Calculations with PET-OMat-S in UPET are used to find the share of Cd replaced by Zn that brings the transverse speed of sound of CdS (zinc blende) to 2.0 km/s within 0.1 km/s. Calculations are available only at the following settings: 0, 25, 50, 75 and 100 %.

The search begins at 75 %, which gives 2.6 km/s. This is above the target. As a single run does not show in which direction to move, a second run is made at 25 %. It gives 2.2 km/s. The last step went in the right direction but not far enough. The next run, at 0 %, gives 2.0 km/s. This is within the tolerance of the target, and the search ends.